Among 10 films that contain scandium, we seek a density of states near the Fermi level of 0.456 states/eV per atom, within 0.030 states/eV per atom. Each trial is one LDA calculation in VASP 6.6.1.

From earlier calculations, the candidates have the following values of mean nearest-neighbour distance.

```
candidate            crystal structure                     film  mean nearest-neighbour distance (Å)
YSc2N3(10-10)                    P-3m1                    5.6 Å                               2.0090
Sc2VN3(10-10)                    P-3m1                    5.2 Å                               1.9674
SrMgScCd(110)                        –   8 Å, Sr at the surface                               3.0101
ScZr2C3(001)                    I4/mmm                    6.9 Å                               2.2552
Sc3CoC4(100)                      Immm                    5.1 Å                               1.8037
SrLa2Mg3Sc3Cd3(110)                  –   8 Å, La at the surface                               3.0322
Li3Sc2(11-20)                        –   8 Å, Sc at the surface                               2.9581
LuMg6Sc(111)                         –  10 Å, Sc at the surface                               3.0592
SrCa2Mg3Sc3Cd3(110)                  –   8 Å, Ca at the surface                               2.9856
Ba2SrMg3Sc3Cd3(110)                  –   8 Å, Ba at the surface                               3.0287
```

Guide: in earlier results for films that contain scandium, the density of states near the Fermi level is mostly higher where the mean nearest-neighbour distance is larger. First, SrCa2Mg3Sc3Cd3(110). Its density of states near the Fermi level comes out as 1.236 states/eV per atom. Since the value is too high, ScZr2C3(001) follows, its mean nearest-neighbour distance being smaller at 2.2552 Å. It yields 0.472 states/eV per atom. This is the one looked for. It agrees with 0.456 states/eV per atom within the tolerance.